The target is a work function of 3.1 eV, within 0.1 eV, among 15 films with (0001) faces. Each candidate is calculated separately with PBE in CP2K 2026.2.

Earlier calculations give the mean nearest-neighbour distance of each candidate:

```json
[
  {"candidate": "Li5Sn2(0001)", "crystal structure": "R-3m", "film": "13.2 Å", "mean nearest-neighbour distance (Å)": 2.8347},
  {"candidate": "NiSi2(0001)", "crystal structure": "CdI2 type", "film": "5.3 Å", "mean nearest-neighbour distance (Å)": 2.4513},
  {"candidate": "TaGe2(0001)", "crystal structure": "P6_222", "film": "6.7 Å", "mean nearest-neighbour distance (Å)": 2.6583},
  {"candidate": "Ru(0001)", "crystal structure": "hcp", "film": "8.6 Å", "mean nearest-neighbour distance (Å)": 2.6059},
  {"candidate": "In(0001)", "crystal structure": "–", "film": "8 Å, In at the surface", "mean nearest-neighbour distance (Å)": 3.3024},
  {"candidate": "La(0001)", "crystal structure": "–", "film": "9 Å, La at the surface", "mean nearest-neighbour distance (Å)": 3.7658},
  {"candidate": "CrW4(0001)", "crystal structure": "R-3m", "film": "9.0 Å", "mean nearest-neighbour distance (Å)": 2.5589},
  {"candidate": "Hf3Sb(0001)", "crystal structure": "P6_3/mmc", "film": "5.1 Å", "mean nearest-neighbour distance (Å)": 3.0082},
  {"candidate": "NbCo3(0001)", "crystal structure": "P6_3/mmc", "film": "8.3 Å", "mean nearest-neighbour distance (Å)": 2.4845},
  {"candidate": "Ca2La(0001)", "crystal structure": "–", "film": "9 Å, Ca at the surface", "mean nearest-neighbour distance (Å)": 3.7866},
  {"candidate": "LiAg2(0001)", "crystal structure": "P-3m1", "film": "13.6 Å", "mean nearest-neighbour distance (Å)": 2.7536},
  {"candidate": "GaCu6Sn(0001)", "crystal structure": "–", "film": "8 Å, Ga at the surface", "mean nearest-neighbour distance (Å)": 2.6680},
  {"candidate": "Al3Ni2(0001)", "crystal structure": "P-3m1", "film": "19.7 Å", "mean nearest-neighbour distance (Å)": 2.4386},
  {"candidate": "VSi2(0001)", "crystal structure": "P6_422", "film": "12.6 Å", "mean nearest-neighbour distance (Å)": 2.4845},
  {"candidate": "LiAg(0001)", "crystal structure": "–", "film": "10 Å, Ag at the surface", "mean nearest-neighbour distance (Å)": 2.7254}
]
```

Among films with (0001) faces, a larger mean nearest-neighbour distance mostly goes with lower values of work function, according to earlier results. The search uses this. The first candidate is NbCo3(0001), with a work function of 4.9 eV. This is above the target. A candidate with a larger mean nearest-neighbour distance should help, and La(0001) has one, at 3.7658 Å. Its result is 3.1 eV. Being close enough to 3.1 eV, this crystal ends the search.